### Finding the strain along [010] under uniaxial stress that gives TiSi (Pnma) a target volume per atom

Question: at which strain along [010] under uniaxial stress does the volume per atom of TiSi (Pnma) reach 14.803 Å³, within 0.010 Å³? We answer it with calculations using MACE-MPA-0 in MACE. The available settings are -1.5, 0, +1.5 and +3 %. There are no runs at any other setting.

The first run is at 0 % and gives 14.720 Å³.

The value so far is too low. Since stretching a crystal usually gives it more volume, the next setting to try is +3 %, on the side that this points to. It gives 14.887 Å³.

A linear estimate from the last two runs gives about +1.5 %. The closest available setting is +1.5 %, and it gives 14.803 Å³.

That is within the tolerance, so the search stops here.